## Finding the biaxial strain in the (10-10) plane that gives YScInN3 (P3m1) a chosen maximum zone-centre phonon frequency without LO shift

For YScInN3 (P3m1), we search for the biaxial strain in the (10-10) plane that brings the maximum zone-centre phonon frequency without LO shift to 594 cm⁻¹, allowing a deviation of 1 cm⁻¹. All runs use PBEsol in VASP. Only the following settings are available for runs: -1.6, -0.8, 0, +0.8 and +1.6 %.

The run at +1.6 % comes first and gives 574 cm⁻¹. An initial calculation at the limit of the range gave a value below the target. Only settings in one direction are therefore left, and +0.8 % follows with 580 cm⁻¹. The linear estimate from the last two runs is about −1.07 %. The nearest setting we can use is −0.8 %, and it yields 594 cm⁻¹. Since this is within the tolerance, the search is finished after three runs.